**Picking a crystal by its Young's modulus among crystals that contain hafnium**

So we have 16 crystals that contain hafnium to pick from. Target Young's modulus: 95 GPa, tolerance 9 GPa. Calculations are SevenNet-l3i5 in SevenNet, one crystal at a time.

We already know the volume per atom of each candidate from earlier calculations. Here they are.

| candidate | volume per atom (Å³) |
|---|---|
| HfNbCrN3 (P3m1) | 10.47 |
| ZrHf (WC type) | 23.02 |
| HfTiCr2N4 (P2/m) | 9.53 |
| Hf4Al2CN (P-3m1) | 16.47 |
| Hf2TiVO8 (P-1) | 11.58 |
| ZrHfTi2Si8 (Cm) | 15.42 |
| HfTi4Ta5Si6 (Amm2) | 15.78 |
| ZrHfSi2Ge4O16 (C2/m) | 10.04 |
| BaSrHfTiO6 (Pmmm) | 13.61 |
| HfTiPb2O6 (Fm-3m) | 13.38 |
| ZrHfN2 (Cm) | 11.97 |
| Sr2ZrHfO6 (Pmm2) | 14.55 |
| ZrHfTi2S8 (P2) | 20.78 |
| HfTiS4 (P2_12_12) | 20.59 |
| HfTiN2 (P-6m2) | 10.63 |
| ZrHfTi2N4 (C2/m) | 10.83 |

Earlier results on crystals that contain hafnium tell us something. Volumes per atom and Young's moduli mostly move in opposite directions there. A larger volume per atom points to a lower Young's modulus. That guides the search. We start with ZrHf. Its Young's modulus comes out at 65 GPa. That's below the target. We go for a smaller volume per atom: ZrHfTi2S8, with 20.78 Å³. Result: 89 GPa. That matches 95 GPa. This is the one. It took two runs.